Adjusting share of Ni replaced by Pt to set the mean nearest-neighbour distance of FeNi3 (Cu3Au type)

The aim is to find the share of Ni replaced by Pt at which the mean nearest-neighbour distance of FeNi3 (Cu3Au type) equals 2.60 Å to within 0.01 Å. Calculations were performed with EAM in LAMMPS 22 Jul 2025. Within this data set, the setting takes the values 0, 33.3, 66.7, 83.3 and 100 % only.

The search starts at 100 %, with a result of 2.70 Å.

A value that is too high at the very end of the range leaves only the settings on one side to be tried, and the search accordingly moved to 66.7 %, where the result was 2.60 Å.

The result agrees with the target of 2.60 Å within the tolerance, so no further runs were made.